Take TiRuSi (Pnma). We change its thickness of a film with (001) faces until the mean nearest-neighbour distance is 2.434 Å, within 0.002 Å. The calculations are PET-OMat-S, done in UPET. Nothing between the listed points is computed. The available settings are 3.6, 7.2, 10.9 and 14.5 Å.

The search begins at 3.6 Å, which gives 2.413 Å. At the extreme setting used first, the computed value is too low. The remaining settings lie on a single side, and 10.9 Å is taken next. It gives 2.449 Å. We have bracketed it. The target falls between 3.6 Å and 10.9 Å. The next run is at 7.2 Å, giving 2.433 Å. This is close enough to 2.434 Å. We are done, after three runs.